### Matching a wanted minimum direct gap within crystals of space group I-42m

The search covers 9 crystals of space group I-42m. Target: a minimum direct gap of 4.14 eV, within 0.20 eV. Each candidate is calculated in turn, with r2SCAN-L in VASP 6.6.1.

The table lists the volume per atom for each candidate. The values come from earlier calculations.

| candidate | volume per atom (Å³) |
|---|---|
| Mg2ScCuS4 | 21.63 |
| Li3PO4 | 9.47 |
| Li3NbO4 | 11.22 |
| Li3BiO4 | 11.82 |
| Ga2CdSiAs4 | 23.62 |
| Li3VO4 | 10.45 |
| Ga2CdGeAs4 | 24.30 |
| Mg2AlCuS4 | 20.25 |
| Mg2InCuS4 | 21.84 |

Earlier results for crystals of space group I-42m show a trend. Those with a larger volume per atom mostly have a smaller minimum direct gap. This guides the choice.

First up: Mg2AlCuS4, with a calculated minimum direct gap of 2.45 eV. The result is too low. Next is Li3BiO4, with a smaller volume per atom (11.82 Å³). It gives 1.49 eV. The result for Li3BiO4 moved away from the target. This goes against the rule of thumb. The volume per atom alone does not decide the outcome. To bring the value up, a candidate with a smaller volume per atom was needed. The choice was Li3PO4, at 9.47 Å³, and its result was 7.01 eV. A straight line through the last two results points to a volume per atom of roughly 10.69 Å³. Among those left, Li3VO4 is nearest with 10.45 Å³. Its result is 4.06 eV. This crystal fits the requirement. No further candidates are needed.